Here we search among crystals. There are 9 single layers to choose from. We want an effective hole mass of 3.269 mₑ (within 0.100 mₑ). Each calculation uses the unnamed code with PBE and covers one candidate.

From earlier calculations, we have the following values of band gap.

```
candidate   band gap (eV)
Sr5SnO6               0.7
HfSe2                 0.6
PbSeO3                3.6
ZnGe2O3               2.0
Zr3TiS8               0.7
PtSn2Se3S3            1.0
Zr3HfS8               1.2
Cd5SnO6               0.8
SnPb5O6               2.2
```

In earlier results for single layers, band gap and effective hole mass mostly rise together. So we pick candidates by their band gap. We begin with PtSn2Se3S3. Its calculated effective hole mass is 0.420 mₑ. Since the value is too low, a crystal with a larger band gap is chosen next. This is SnPb5O6, with 2.2 eV, and it gives 6.615 mₑ. Above the target, so the next candidate should have a smaller band gap. Zr3HfS8, at 1.2 eV, gives 0.263 mₑ. A linear estimate gives a band gap of about 1.7 eV. We choose ZnGe2O3, whose band gap of 2.0 eV is the closest remaining. The calculation gives 3.299 mₑ. This crystal meets the target, 3.269 mₑ, and we stop after four runs.